The question here is at which biaxial strain in the (001) plane the effective hole mass of YTaO4 (P2_1) reaches 2.40 mₑ, within 0.03 mₑ. Calculations with PBEsol in VASP 6.6.1 answer it. Since the calculations can only be done at -2, -1, 0, +1 and +2 %, the question really comes down to which of these settings gets closest.

At 0 %, the starting point, the result is 1.88 mₑ.
That is too low, and one run alone does not tell which way to go, so the second run is at -2 %. It gives 1.75 mₑ.
The value moved away from the target, so I went the other way, to +1 %, which gives 2.07 mₑ.
The direction was right and the step too small, so the next run goes further, to +2 %, with the result 2.38 mₑ.
That is within the tolerance, so the search stops here.

Below are all the runs described above, listed in the order I made them.

```
strain (%),hole mass (mₑ)
0,1.88
-2,1.75
1,2.07
2,2.38
```